Which of 10 crystals that contain aluminium has a formation energy of -0.87 eV/atom, within 0.04 eV/atom? We answer this one candidate at a time. Each calculation uses r2SCAN in the unnamed plane-wave code. Each candidate's volume per atom was calculated before. The values are listed here.

```
candidate   structure  volume per atom (Å³)
Al2CoCu          Cmme                  12.1
AlGa5As2P4       P3m1                  21.4
Hf5Al2C3         R-3m                  15.8
AlIn4Sb3P2        R3m                  30.1
ScAlInN3        P-3m1                  10.8
LuAlO3            R32                  11.0
AlGa2In3P6       P31m                  23.0
Al4CoNi2Cu       Pmmm                  11.9
HfZn3AlGa2       C2/c                  17.7
Al7Cu            Cmmm                  15.3
```

The choice rests on earlier results for crystals that contain aluminium. There, a larger volume per atom mostly comes with a higher formation energy.

First candidate: AlGa5As2P4, with a formation energy of -0.35 eV/atom. This is too high. So a crystal with a smaller volume per atom comes next. That is Hf5Al2C3, with a volume per atom of 15.8 Å³. It gives -0.88 eV/atom. The result meets -0.87 eV/atom. So this crystal is the answer.